Here we search for the share of K replaced by Na that gives K2TeO3 (P-3) a lattice parameter c of 7.02 Å, with a tolerance of 0.04 Å, by running r2SCAN calculations in VASP. Runs are available at 0, 25, 50, 75 and 100 % and at no other settings.

To begin, we try 50 %. The result is 6.72 Å. This falls short of the target. To find out which way to move, we make a second run at 75 %, which gives 6.42 Å. The straight line through our last two points crosses the target near 25 %. Running at 25 %, the closest setting, gives 6.78 Å.

Since the last step helped but fell short, the next run is at 0 %, further along. It gives 7.03 Å. This result is close enough to the target, so the search stops after four runs. An interpolation between the runs puts the exact target of 7.02 Å at about 1.0 %.

It helps to collect all the runs in one place, so the table below gives them in the order they were made.

| share replaced (%) | c (Å) |
|---|---|
| 50 | 6.72 |
| 75 | 6.42 |
| 25 | 6.78 |
| 0 | 7.03 |